# Matching a required defect formation energy within a set of arsenic vacancies in crystals that contain arsenic

We are looking for a defect formation energy of 3.03 eV, within 0.07 eV, among 12 arsenic vacancies in crystals that contain arsenic. The defect formation energy is calculated for one crystal at a time, with MACE-MPA-0+D3(BJ) in MACE 0.3.16.

Here is the outward shift of the neighbours of each candidate, taken from earlier calculations.

| candidate | crystal structure | defect | mean outward shift of neighbours (Å) |
|---|---|---|---|
| Mg2AsI | P3m1 | As vacancy, cell of 35 atoms | -0.13 |
| GaAlAs2 | P-4m2 | As vacancy, cell of 31 atoms | -0.43 |
| GaInAsP | Cm | As vacancy (site 3 of 3), cell of 23 atoms | -0.44 |
| Ga3As2P | P3m1 | As vacancy (site 1 of 2), cell of 23 atoms | -0.43 |
| Ga2AsP | P-4m2 | As vacancy, +1% biaxial strain in the (001) plane, cell of 31 atoms | -0.44 |
| Al3In2SbAs4 | R3m | As vacancy (site 3 of 4), cell of 29 atoms | -0.50 |
| GaInAs2 | Cm | As vacancy (site 6 of 6), cell of 23 atoms | -0.50 |
| GaIn3As2P2 | Pmm2 | As vacancy (next to 4 In), cell of 31 atoms | -0.48 |
| In4AsPN2 | I-42m | As vacancy, cell of 31 atoms | -0.38 |
| Ga3In4As7 | R3m | As vacancy (site 4 of 7), cell of 41 atoms | -0.45 |
| CoAs3 | Im-3 | As vacancy, cell of 31 atoms | 0.10 |
| Al3BAs4 | R3m | As vacancy (site 4 of 4), cell of 31 atoms | -0.38 |

For arsenic vacancies in crystals that contain arsenic, earlier results show the outward shift of the neighbours and the defect formation energy mostly rising together, so a larger outward shift of the neighbours suggests a higher defect formation energy. That guides our choice.

1. As a first try we take the As vacancy in Al3BAs4. The calculated defect formation energy is 2.85 eV.
2. This is too low, so a crystal with a larger outward shift of the neighbours is chosen next: the As vacancy in Mg2AsI, with an outward shift of the neighbours of -0.13 Å. It gives 3.07 eV.

This crystal meets the target, and we have found it after two runs.